This run series determines the biaxial strain in its plane at which the mean nearest-neighbour distance of GeS2 (single layer) reaches 2.2573 Å, within 0.0009 Å. Each run is a PBEsol calculation in VASP. Only the settings -0.8, 0, +0.8 and +1.6 % are available for runs.

The search starts at -0.8 %. The result is 2.2402 Å.

The value so far is too low. Since stretching a crystal usually moves its atoms apart, the next setting is taken from the side this points to. That setting is 0 %. It gives 2.2459 Å.

Fitting a straight line to the last two runs gives an estimate of +1.60 %. The run is made at +1.6 %, the nearest available setting. The result is 2.2578 Å.

The target of 2.2573 Å is reached within the tolerance. The search stops after three runs.